We look for a crystal among 10 crystals of space group P3m1 with a minimum optical phonon frequency of 38.7 cm⁻¹, to within 2.0 cm⁻¹. Each run covers one candidate, with PBE in GPAW 26.7.0. The table lists the volume per atom of each candidate as obtained in earlier calculations.

| candidate | volume per atom (Å³) |
|---|---|
| MnCdTe2 | 33.83 |
| MgHgSe2 | 28.82 |
| MnHgS2 | 24.59 |
| AlBBiAs | 22.46 |
| InAuSb2 | 32.64 |
| GaInAsP | 25.16 |
| ZnCuSeS | 20.57 |
| CaGaGeH | 18.06 |
| Zn3HgTe4 | 31.04 |
| GaInBi2 | 36.54 |

The choice is guided by earlier results for crystals of space group P3m1: there, a larger volume per atom mostly means a lower minimum optical phonon frequency.

1. The first candidate is Zn3HgTe4, with a minimum optical phonon frequency of 23.0 cm⁻¹.
2. The value falls short, so we choose a smaller volume per atom. MgHgSe2, with 28.82 Å³, gives 34.5 cm⁻¹.
3. Too low. We move to a smaller volume per atom and take MnHgS2 (24.59 Å³), which gives 39.6 cm⁻¹.

This crystal fits the target within tolerance, so the search stops here.